## Finding the biaxial strain in the (0001) plane that gives Ta3AlC2 (P6_3/mmc) the wanted density

So, for Ta3AlC2 (P6_3/mmc), we're looking for the biaxial strain in the (0001) plane where the density comes out at 12.9 g/cm³, within 0.1 g/cm³. Each run is a PET-OMAD-S calculation in UPET. Before guessing, remember that the setting can only be -2, -1, 0, +1 and +2 %, because those are the runs we are able to do.

First we try 0 %, which gives 12.6 g/cm³.

Here is the reasoning. The value is too low, and stretching a crystal usually lowers its density. Following that, we pick -2 % and get 12.9 g/cm³.

Here the result is inside the tolerance, and the search is done after two runs.